For TiO2 (rutile), the aim is a volume per atom of 10.67 Å³, within 0.04 Å³. The question is what biaxial strain in the (001) plane gets there, and PBE calculations in Quantum ESPRESSO 7.5 answer it. The search is confined to -3, -1.5, 0, +1.5 and +3 %, as these are the only settings at which runs can be made.

Starting at -1.5 %, the calculation gives 10.45 Å³.

It is well established that stretching a crystal usually gives it more volume. Given that the current value is too low, +1.5 % is the natural next choice, and it yields 10.89 Å³.

By a linear estimate from the last two runs, the target lies near 0.0 %. The run at 0 %, the nearest setting available, gives 10.67 Å³.

With that, the target of 10.67 Å³ is met within the tolerance after three runs.